The question is at which pressure the mean nearest-neighbour distance of MgZn3O4 (P3m1) reaches 1.967 Å, within 0.003 Å. I answered it with PBEsol calculations in VASP 6.6.1. Any run would have to use one of 0, 3, 6, 9 and 12 GPa.

Starting at 0 GPa, I got 1.973 Å. The current value is too high. The relevant fact here is that pressure usually brings the atoms closer together. Following it, the next setting is 6 GPa. That run gives 1.947 Å. The results at 0 GPa and 6 GPa bracket the target. The next run was at 3 GPa, in between, and gives 1.960 Å. No setting meets the tolerance. 0 GPa and 3 GPa are neighbours, and the target of 1.967 Å falls between their results. Both miss it by too much. The nearest is 0 GPa at 1.973 Å. Interpolating linearly, the target would be reached near 1.4 GPa.